Finding a crystal with a set mean nearest-neighbour distance among crystals that contain tantalum

The question is which of 12 crystals that contain tantalum reaches a mean nearest-neighbour distance of 2.6048 Å, within 0.0200 Å. We answer it by calculating one candidate after the other with PBEsol in GPAW.

Before any calculation, we already know the mean atomic mass of each candidate, as listed below.

```
candidate,structure,mean atomic mass (u)
Ti2TaPd3Ge3,Amm2,90.43
TiTaW2Mo4,R-3m,122.54
TaVSi2,R-3m,72.02
TaNb2N3,R32,68.13
TaMoN2,P-6m2,76.23
Ta3BeGa,Cmmm,124.32
TaAs,NiAs type,127.94
TaMoN2,P4/mmm,76.23
TaBC2,P3m1,53.95
Mg2TaFeO6,Fm-3m,38.14
Ta3CN2,Pmm2,97.15
TaPtSi4,Amm2,81.39
```

To choose the next candidate, we use a trend seen in earlier results for crystals that contain tantalum: where the mean atomic mass is higher, the mean nearest-neighbour distance is mostly larger as well.

Our first candidate, Ta3CN2, has a mean nearest-neighbour distance of 2.0871 Å.

We fall short of the target, so the next candidate is TaAs, with a higher mean atomic mass of 127.94 u. Its result is 2.6097 Å.

This value is within the tolerance, so this crystal is the one we wanted.